The target is a minimum optical phonon frequency of 69 cm⁻¹, with a tolerance of 3 cm⁻¹. The candidates are 13 crystals that contain arsenic. The minimum optical phonon frequency comes from PET-OMat-S calculations in UPET 0.3.1, one crystal at a time.

Earlier calculations give the bulk modulus of each candidate. They are listed below.

| candidate | bulk modulus (GPa) |
|---|---|
| Ba3Cu2As4 (C2/m) | 38.24 |
| ZnSiAsP (Cc) | 75.56 |
| TaNb3Bi2As2 (Cm) | 131.32 |
| Ga4SbAs2P (R3m) | 55.74 |
| Al3As2P (Cmc2_1) | 71.40 |
| Al3Ga2As4N (I-4m2) | 76.46 |
| Al2Ga3Sb2As3 (R3m) | 54.07 |
| Ga4In4SbAs7 (Amm2) | 51.35 |
| In7As5P2 (R3m) | 50.66 |
| Al2InAsN2 (I-4m2) | 109.93 |
| Ag2As2PBr (Pmn2_1) | 36.42 |
| Al3Bi2As (P3m1) | 44.84 |
| Na2PdAs2 (Cmcm) | 24.77 |

For crystals that contain arsenic, the bulk modulus and the minimum optical phonon frequency mostly rise together. Earlier results show this. The choice of the next candidate follows it.

The first run is for In7As5P2. Its minimum optical phonon frequency is 26 cm⁻¹.

The value falls short. Moving to a higher bulk modulus, the next candidate is Al2InAsN2 (109.93 GPa). It gives 123 cm⁻¹.

Linear estimate from the last two results: bulk modulus of about 76.93 GPa. Nearest remaining candidate: Al3Ga2As4N, at 76.46 GPa. Result: 62 cm⁻¹.

This search ends with no crystal found. It used three runs. The wanted bulk modulus is expected between 76.46 GPa and 109.93 GPa, based on the results and the search rule. The candidates not yet computed all fall outside that range. The best result is 62 cm⁻¹, obtained for Al3Ga2As4N.